Among 13 crystals of space group I-4m2, a crystal with an effective electron mass of 0.44 mₑ, within 0.02 mₑ, was sought. The effective electron mass was calculated for one candidate at a time with PBEsol in Quantum ESPRESSO. Earlier calculations give the following values of the band gap for the candidates.

| candidate | band gap (eV) |
|---|---|
| TiSiSn2O8 | 2.2 |
| Al2GaIn2N5 | 1.0 |
| Mg2Cd3TeS4 | 0.8 |
| Ga2InB2P5 | 0.4 |
| Al2GaSb3 | 0.7 |
| Al2InSb3 | 0.8 |
| MgCd2Se3 | 1.1 |
| AlGa4SbAs4 | 0.4 |
| Cd7Se2S5 | 0.7 |
| Zn5TeSe2S2 | 1.1 |
| ZrSi2SnO8 | 2.8 |
| YScP2O8 | 4.4 |
| Al2Ga5InN8 | 1.7 |

For crystals of space group I-4m2, earlier results indicate that the effective electron mass tends to be larger when the band gap is larger. This was used to select the next candidate.

For YScP2O8, the first candidate, the calculated effective electron mass is 3.09 mₑ.

Too high. Moving to a smaller band gap, the next candidate is Cd7Se2S5 (0.7 eV), which yields 0.09 mₑ.

To raise the result, a candidate with a larger band gap was selected: MgCd2Se3, with 1.1 eV. It gives 0.10 mₑ.

Too low. Moving to a larger band gap, the next candidate is Al2Ga5InN8 (1.7 eV), which yields 0.18 mₑ.

The value lies below the target. TiSiSn2O8, whose band gap is larger at 2.2 eV, was calculated next and gives 0.43 mₑ.

This crystal meets the criterion, and the search stops here.